Finding the biaxial strain in the (001) plane that brings Sr2ZnN2 (I4/mmm) to a chosen density

We look for the biaxial strain in the (001) plane that brings the density of Sr2ZnN2 (I4/mmm) to 4.90 g/cm³, within 0.01 g/cm³, using PBEsol calculations in Quantum ESPRESSO 7.5. Each candidate setting must come from this list: -1, 0, +1 and +2 %.

Starting at 0 %, we get 4.83 g/cm³. The current value is too low. It is known that stretching a crystal usually lowers its density, so the search shifts to −1 % and finds 4.90 g/cm³. That is within the tolerance, so the search stops here.